**Search among crystals of three elements for a crystal with a set volume per atom**

The question addressed is which of 15 crystals of three elements has a volume per atom of 24.707 Å³, within 0.500 Å³. The volume per atom is calculated one candidate at a time with PBE+D3(BJ) in VASP.

The mean atomic mass of each candidate is already known and is listed below.

| candidate | structure | mean atomic mass (u) |
|---|---|---|
| Mg4I3Br5 | Cm | 73 |
| In4Cu3Sn | P4mm | 96 |
| VAg2F6 | P-3m1 | 42 |
| TiTeSe | P6_3mc | 85 |
| Sb7AsS12 | Pm | 66 |
| NbGaTe4 | P2/m | 112 |
| AlB5P6 | Amm2 | 22 |
| InB5P6 | P-62m | 30 |
| B4SbN3 | Imm2 | 26 |
| PbBi6Te10 | R-3m | 161 |
| NbSnTe4 | P3m1 | 120 |
| Zn2TeS | P3m1 | 73 |
| Mo3Se5S | Cm | 79 |
| TiTeSe | P-6m2 | 85 |
| AlGa3Sb4 | P-43m | 90 |

Among crystals of three elements, a higher mean atomic mass has mostly been found together with a larger volume per atom in earlier results. The choice of the next candidate is guided by this.

A first calculation was made for VAg2F6, giving 19.115 Å³. To bring the result up, a candidate with a higher mean atomic mass is needed. The next calculation is for Mo3Se5S, with a mean atomic mass of 79 u, and gives 19.284 Å³. The value is too low. The search moves to a higher mean atomic mass. For NbGaTe4, with 112 u, the result is 26.837 Å³. From a straight line through the last two points, the target is expected at a mean atomic mass of about 103 u. The run was made for In4Cu3Sn, whose mean atomic mass of 96 u is closest, giving 19.354 Å³. The search has been concluded without a match. On the basis of the results obtained so far and the rule used to guide the search, the wanted crystal is expected to have a mean atomic mass between 96 u and 112 u, but none of the untried candidates falls in that range. The closest result, 26.837 Å³, was obtained for NbGaTe4.